Which of 12 crystals of three elements has a minimum direct gap of 2.0 eV, within 0.1 eV? To answer this, LAK calculations are run in VASP on one candidate after another. The crystal structures used here had been relaxed beforehand with PBEsol. The known values of the mean atomic mass for the candidates are collected in the following table.

\begin{tabular}{lr}
\hline
candidate & mean atomic mass (u) \\
\hline
BaTiO3 (R3m) & 46.64 \\
InTlS2 (P6\_3/mmc) & 95.83 \\
KYO2 (R-3m) & 40.00 \\
SiSn3O8 (R-3) & 42.68 \\
AuSbO2 (P3m1) & 87.68 \\
Ag2GeO2 (C2/c) & 64.07 \\
ZrSi2N4 (P2\_1/m) & 29.06 \\
Mg2Hg3S5 (Imm2) & 81.07 \\
Rb2PbO3 (Cmcm) & 71.02 \\
Al3As2P (Imm2) & 43.63 \\
Si2PbN4 (P2\_1/m) & 45.63 \\
RbCuO (I4/mmm) & 55.00 \\
\hline
\end{tabular}

Earlier results suggest a useful rule for crystals of three elements: where the mean atomic mass is higher, the minimum direct gap is mostly smaller. The search followed this rule in choosing candidates.

As a starting point, Rb2PbO3 is calculated, giving a minimum direct gap of 1.8 eV. Since the result lies below the target, the next candidate should have a lower mean atomic mass. This is Ag2GeO2, with 64.07 u, and its calculation gives 1.9 eV. With this result the search is complete: this crystal is the one that was looked for, and it took two runs to find it.